Question: which of 13 crystals that contain scandium reaches an effective hole mass of 0.44 mₑ, to within 0.04 mₑ? Candidates are run one after another with revTPSS in VASP 6.6.1. Before these calculations, all structures had been relaxed with PBE.

The table below lists the band gap of each candidate, as found in earlier calculations.

| candidate | structure | band gap (eV) |
|---|---|---|
| Sc2AlInN4 | Cm | 1.3 |
| Cs2KScH6 | Fm-3m | 3.4 |
| Sc2Sb2Te3Se3 | Pm | 0.4 |
| KScTi2O6 | P4/mmm | 1.5 |
| Sc3InBN5 | R3m | 0.8 |
| Sc2AlGa3In2O12 | R3 | 2.8 |
| ScBiSb2Te3Se3 | Pm | 0.9 |
| YSc3InN5 | R3m | 0.5 |
| Mg3Sc2N4 | C2/c | 1.7 |
| Sc3GaInN5 | R3m | 1.1 |
| ScInN2 | R-3m | 1.9 |
| ScAl2BN4 | P3m1 | 2.3 |
| CsRbKScH6 | F-43m | 3.4 |

The choice is guided by earlier results for crystals that contain scandium, where the effective hole mass is mostly larger when the band gap is larger.

The search begins with ScBiSb2Te3Se3, at 0.66 mₑ. Too high. We move to a smaller band gap and try Sc3InBN5 (0.8 eV), which gives 0.60 mₑ. Since that is too high, we pick YSc3InN5, whose band gap is smaller at 0.5 eV. Its result is 0.41 mₑ. This is the crystal the search was after, found after three runs.